Among 11 crystals that contain zinc, one with a Young's modulus of 55.92 GPa, within 5.00 GPa, was sought by calculating candidates in sequence with MACE 0.3.16 and MACE-MPA-0.

I list below the mean nearest-neighbour distance of the candidates, as known from earlier calculations.

| candidate | structure | mean nearest-neighbour distance (Å) |
|---|---|---|
| ZnPb2Se2S | Cm | 2.570 |
| ZnInCdNi | P4mm | 2.777 |
| Ca3ZnO | Pm-3m | 2.626 |
| Zn2NiPt | Pmmm | 2.602 |
| Li4ZnAg2Sn | R3m | 2.753 |
| SrZnO2 | P4/mmm | 2.406 |
| Zn3AlInPt3 | Amm2 | 2.613 |
| Zn5CdTeS5 | P3m1 | 2.407 |
| Mg4Zn3HgTe6Se2 | Cm | 2.653 |
| MgZnAl4Te8 | F-43m | 2.759 |
| ZnCdSi4O10 | Amm2 | 1.752 |

Earlier results for crystals that contain zinc show that those with a larger mean nearest-neighbour distance mostly have a lower Young's modulus, and I used this to guide the choice. I began with Mg4Zn3HgTe6Se2, which gave 41.19 GPa. As the result was below the target, the next candidate needed a smaller mean nearest-neighbour distance. ZnPb2Se2S, with 2.570 Å, gave 16.67 GPa. Contrary to the rule, ZnPb2Se2S took the value further from the target, which shows that the mean nearest-neighbour distance alone does not decide. To bring the value up, I chose SrZnO2, whose mean nearest-neighbour distance is smaller at 2.406 Å. Its result was 147.57 GPa. The value was too high. Zn5CdTeS5 has a larger mean nearest-neighbour distance (2.407 Å) and gave 54.27 GPa. The calculation for Zn5CdTeS5 gave 54.27 GPa, which meets the target of 55.92 GPa.